The question was at which pressure the lattice parameter a of Ti2NiMo3 (Cm) would reach 9.26 Å, within 0.01 Å. Calculations with MACE-MPA-0 in MACE were used to answer it. Calculations could be performed at 0, 1.5, 3 and 6 GPa, and at these settings alone.

The search began at 0 GPa, where the value came out at 9.32 Å. So far the result had been too high. It is known that pressure usually shortens the lattice parameters. The search therefore moved to 3 GPa, and this gave 9.26 Å. With this value inside the tolerance, the search was complete after two runs.